**Matching a set band gap within crystals that contain sulfur**

Question: which of 15 crystals that contain sulfur has a band gap of 1.9 eV, within 0.1 eV? We calculate the band gap with MS2 in GPAW 26.7.0, one candidate at a time. Structure relaxation was done separately, with LDA.

Each candidate with its mean atomic mass, which we already have:

| candidate | mean atomic mass (u) |
|---|---|
| GeBiSbS4 (I-4m2) | 76 |
| HfS2 (P4_2/nmc) | 81 |
| Zn4SeS3 (P-43m) | 55 |
| Zn2SeS (R3m) | 60 |
| NaNbSeS (P-6m2) | 57 |
| CdPbS2 (P3m1) | 96 |
| Zn4Se3S (P-43m) | 66 |
| Mg2SeS (R3m) | 40 |
| ZnAlBiS4 (I-4) | 61 |
| Cd2SeS (R3m) | 84 |
| Hg2SeS (R3m) | 128 |
| ZnS (zinc blende) | 49 |
| HfS2 (Pca2_1) | 81 |
| Al2GaInS6 (Cm) | 43 |
| Zn2SeS (P-4m2) | 60 |

For crystals that contain sulfur, earlier results point one way: a higher mean atomic mass mostly comes with a smaller band gap. The choice of candidate follows this.

CdPbS2 first. Its band gap is 1.2 eV. The value falls short. A lower mean atomic mass should help, so HfS2 (Pca2_1), at 81 u. It gives 1.3 eV. Too low, so we go to a lower mean atomic mass: Zn4Se3S (66 u), which gives 2.0 eV. So this is the crystal we were looking for.